The task is to find which of 14 crystals of space group P6_3/mmc has a volume per atom of 18.9 Å³, within 0.7 Å³. We calculate the volume per atom one candidate at a time with PBE in CP2K 2026.2.

The following table gives the mean atomic mass of every candidate.

| candidate | mean atomic mass (u) |
|---|---|
| Sn | 118.71 |
| La2Ge | 116.82 |
| VCoGe | 60.84 |
| InSiB | 51.24 |
| CuScO2 | 35.12 |
| WP2 | 81.93 |
| Ti3Pb | 87.70 |
| Hf3Pt | 182.64 |
| HfTiSi | 84.81 |
| AlW2N | 102.17 |
| ZrZn3 | 71.84 |
| TiC | 29.94 |
| YN | 51.46 |
| MgSn3 | 95.11 |

For crystals of space group P6_3/mmc, earlier results link a higher mean atomic mass to a larger volume per atom in most cases, and the search follows this trend.

The first candidate is TiC, with a volume per atom of 12.2 Å³. Below target. Next comes VCoGe, with a higher mean atomic mass (60.84 u), and the result is 12.6 Å³. The result falls short of the target. We move to a higher mean atomic mass and take MgSn3 (95.11 u), which yields 26.9 Å³. The straight line through the two latest results hits the target near a mean atomic mass of 75.94 u. ZrZn3, at 71.84 u, is the nearest remaining choice and returns 16.5 Å³. The linear estimate from the last two results points to a mean atomic mass near 77.21 u. We take WP2 (81.93 u), the nearest of those left, and get 16.7 Å³. To raise the value, we pick a crystal with a higher mean atomic mass, Ti3Pb at 87.70 u. It gives 18.9 Å³. That result matches the target within the tolerance, and this crystal is the one the search looks for.